### Search among crystals that contain bismuth for a crystal with a given formation energy

We search 12 crystals that contain bismuth for a formation energy of −0.9898 eV/atom, within 0.0900 eV/atom, with one PBEsol calculation in GPAW per candidate. Known values of mean atomic mass for the candidates are given below.

| candidate | structure | mean atomic mass (u) |
|---|---|---|
| AuBiSe2 | P3m1 | 141 |
| PtSnBi2O6 | R-3 | 83 |
| KBiF4 | R-3m | 54 |
| NbSn2BiO6 | P4/mmm | 64 |
| Ge2BiSbTe4Se | Cm | 118 |
| CsRb3Ag2Bi2F12 | P-4m2 | 63 |
| NbBiTe4 | Imma | 135 |
| CsBi2 | cubic Laves | 184 |
| Ge2BiSbTe5 | P1 | 124 |
| InAgBi | Imm2 | 144 |
| In2Bi | P6_3/mmc | 146 |
| ZnSnBiP | I2_12_12_1 | 106 |

Among crystals that contain bismuth, a higher mean atomic mass has mostly gone with a higher formation energy in earlier results. The choice is guided by this. The search begins with ZnSnBiP, with a formation energy of 0.0188 eV/atom. A lower mean atomic mass should lower the result, so CsRb3Ag2Bi2F12 (63 u) is calculated next, giving −2.2309 eV/atom. A straight line through the last two results puts the target at a mean atomic mass of about 87 u. Of those left, PtSnBi2O6 (83 u) comes nearest and gives −0.9927 eV/atom. This result is within tolerance of the target, so this is the crystal sought.